Among 10 crystals of space group R-3m, I looked for one with a transverse speed of sound of 2.84 km/s, within 0.09 km/s. I calculated the transverse speed of sound with MACE-MPA-0 in MACE, one candidate at a time. The table below gives the known mean atomic mass of every candidate.

| candidate | mean atomic mass (u) |
|---|---|
| Hf5CN4 | 96 |
| ZrVN2 | 43 |
| Cu7Mo6 | 79 |
| LaCuPO | 62 |
| HfSn3Se8 | 97 |
| ZnSnSe2 | 86 |
| Mn2GaCo4Sn | 67 |
| Pb2SO | 116 |
| Hf2V3N5 | 58 |
| CaNiO2 | 33 |

Earlier results show that, among crystals of space group R-3m, a higher mean atomic mass mostly goes with a lower transverse speed of sound. This guided which candidate I tried next.

First I calculated Hf2V3N5 and got 3.51 km/s. To bring the value down, I turned to a crystal with a higher mean atomic mass. That was Cu7Mo6, at 79 u, which gave 2.86 km/s. That matches the target of 2.84 km/s within the tolerance, which makes this crystal the one sought. The search took two runs.